Searching crystals that contain tantalum for a wanted maximum zone-centre phonon frequency without LO shift

From 11 crystals that contain tantalum, find one with a maximum zone-centre phonon frequency without LO shift of 829.07 cm⁻¹, to within 20.00 cm⁻¹. Candidates are calculated singly with PET-OMat-S in UPET 0.3.1.

The volume per atom of each candidate is known from earlier calculations:

| candidate | volume per atom (Å³) |
|---|---|
| TaVO4 (P-42_1m) | 11.5 |
| HfTaNbVO8 (Cmm2) | 12.2 |
| Ta3Nb5P8 (P3m1) | 16.1 |
| Ta4Co4NiRu (P4/mmm) | 14.0 |
| Ta3WN4 (P2/m) | 10.7 |
| TaMoN (R3m) | 12.8 |
| Ti2Ta (cubic Laves) | 17.4 |
| Ta5NbC2N4 (Cm) | 11.8 |
| TaFePb2O6 (Fm-3m) | 12.7 |
| Zr2TaMoC4 (C2/m) | 11.8 |
| TiTa8AlC6 (P-6m2) | 13.1 |

To choose the next candidate, use the trend seen earlier for crystals that contain tantalum: those with a larger volume per atom mostly have a lower maximum zone-centre phonon frequency without LO shift. First comes Ti2Ta. Its maximum zone-centre phonon frequency without LO shift is 354.76 cm⁻¹. That is too low, so a crystal with a smaller volume per atom comes next: TaFePb2O6, with a volume per atom of 12.7 Å³. It gives 809.61 cm⁻¹. That matches the target of 829.07 cm⁻¹, and the search stops after two runs.